Calculations with PBEsol, performed in VASP, are used to find the biaxial strain in the (0001) plane that brings the strain normal to the plane of GaInO3 (R-3) to 2.1 % within 0.2 %. The set of settings for which runs are possible is limited to -2.4, -1.2, +1.2 and +2.4 %.

The search is started at +1.2 %, which yields -1.0 %. The last value was found to be too low. This points to the side of -2.4 %, because a crystal that is stretched in a plane usually gets thinner across it, and a value of 2.2 % was obtained with that setting. This is within the tolerance of the target, 2.1 %, and the search was ended after two runs. An interpolation between the runs places the exact value of 2.1 % at about -2.29 %.